We search for the biaxial strain in the (001) plane that brings the in-plane stress of Ta5NbC6 (Pmmm) to -7.61 GPa ± 0.70 GPa. All runs use PET-MAD-S 1.6 in UPET 0.3.1. Calculations can be done at -1.5, -0.75, +0.75 and +1.5 % only.

First run: +1.5 %, giving 6.69 GPa.

The value so far is too high. Since more stretching needs more tensile stress, the next setting is -0.75 %. It gives -3.49 GPa.

Drawing a straight line through the last two results gives about -1.66 %. At -1.5 %, the nearest setting, the result is -7.29 GPa.

This value is within the tolerance of the target. The search took three runs in total.

All runs described above are listed here in order.

| strain (%) | in-plane stress (GPa) |
|---|---|
| 1.5 | 6.69 |
| -0.75 | -3.49 |
| -1.5 | -7.29 |